We sought the pressure at which the Fermi velocity of CuSn3 (C2/m) reached 11.82 ×10⁵ m/s to within 0.02 ×10⁵ m/s, using PBEsol calculations in GPAW 26.7.0. The available runs covered 0, 2, 4 and 6 GPa and no other settings.

A first run at 0 GPa gave 11.43 ×10⁵ m/s. Because the first run, at an extreme setting, already gave a value that was too low, the search could only move in one direction. 4 GPa came next and gave 11.70 ×10⁵ m/s. From a straight line through the last two points, the target lay at about 5.8 GPa. The run at 6 GPa, the nearest setting, gave 11.82 ×10⁵ m/s. This was within the tolerance, and the search ended after three runs.